Question: which of the 15 crystals that contain sulfur reaches a band gap of 2.09 eV, within 0.08 eV? It is answered by calculating one candidate at a time with PBE in Quantum ESPRESSO 7.5.

Known formation energies of the candidates, from earlier calculations, are listed below.

\begin{tabular}{lr}
\hline
candidate & formation energy (eV/atom) \\
\hline
Mg2HgSn2S5 (I4/mmm) & -0.709 \\
MgZn2Cd2S5 (R3m) & -0.857 \\
Zn4CdSe4S (R3m) & -0.681 \\
Ga2TeS (R-3m) & -0.250 \\
Cd2SeSO8 (Amm2) & -1.094 \\
CuBS2 (I-42d) & -0.348 \\
NaCu4S2O2 (P3m1) & -0.371 \\
Ag6TeSBr2 (C2) & -0.172 \\
GaIn3Se3S3 (P1) & -0.473 \\
Cd2SeSO8 (C2/m) & -1.094 \\
FeS2 (Pa-3) & -0.520 \\
Ni4S5F3 (Imm2) & -0.521 \\
CaZn3S4 (Amm2) & -1.015 \\
KLiSO4 (P6\_3) & -1.903 \\
KMnS2 (C2/c) & -0.911 \\
\hline
\end{tabular}

For crystals that contain sulfur, earlier results suggest that a higher formation energy mostly comes with a smaller band gap. The candidates are picked with this in mind. For KLiSO4, the first candidate, the calculation gives 5.37 eV. Since the value is too high, the search moves to a higher formation energy. The choice is KMnS2 (−0.911 eV/atom), which gives 0.19 eV. The result lies below the target, so Cd2SeSO8 (Amm2), whose formation energy is lower at −1.094 eV/atom, is tried. It gives 2.09 eV. The search therefore ends here, after three runs, with the crystal that reaches 2.09 eV.